Exercise: which of 11 crystals of three elements has an effective electron mass of 0.620 mₑ, within 0.050 mₑ? The effective electron mass is calculated with PBEsol in CP2K, one candidate at a time.

We already know the band gap of every candidate from earlier calculations. The values are as follows.

| candidate | band gap (eV) |
|---|---|
| Ti3SnO8 (P-4) | 3.463 |
| AlGaO3 (R3c) | 3.603 |
| Sc3TaO7 (C222_1) | 3.410 |
| AlAuS2 (I-42d) | 0.604 |
| LaAlO3 (R-3c) | 3.879 |
| BaMg2P2 (P-3m1) | 1.324 |
| Ge2SnN4 (Pm) | 0.910 |
| CsNaF2 (R-3m) | 5.594 |
| Ca4I5Br3 (Cm) | 3.345 |
| CsCdCl3 (cubic perovskite) | 1.537 |
| Li3Cl2F (I4/mmm) | 6.013 |

To choose, we look at earlier results for crystals of three elements. There, a larger effective electron mass mostly goes with a larger band gap. Start with Ti3SnO8. Its effective electron mass is 1.820 mₑ. We are too high. A crystal with a smaller band gap should help. AlAuS2 has 0.604 eV and gives 0.130 mₑ. The last two results define a straight line. On it, the target falls at a band gap of about 1.433 eV. CsCdCl3 comes closest, with 1.537 eV, and gives 0.230 mₑ. The value falls short of the target. Next is Ca4I5Br3, with a larger band gap, namely 3.345 eV. The calculation gives 0.598 mₑ. So this is the crystal we wanted. The search took four runs.